This part asks at which strain along [010] under uniaxial stress the transverse strain of Pt2SiGe (Pmc2_1) comes to −0.24 %, with a tolerance of 0.05 %. To answer this, calculations were run with PBEsol in CP2K. No settings other than -1.5, -0.75, +0.75 and +1.5 % can be used in the calculations.

The first run, at −0.75 %, gives 0.26 %.
The current result is too high. From physics it is known that a crystal that is stretched in one direction usually shrinks across it. Following this, the next run used +0.75 % and gave −0.25 %.
The result is within the tolerance, so the search is complete after two runs.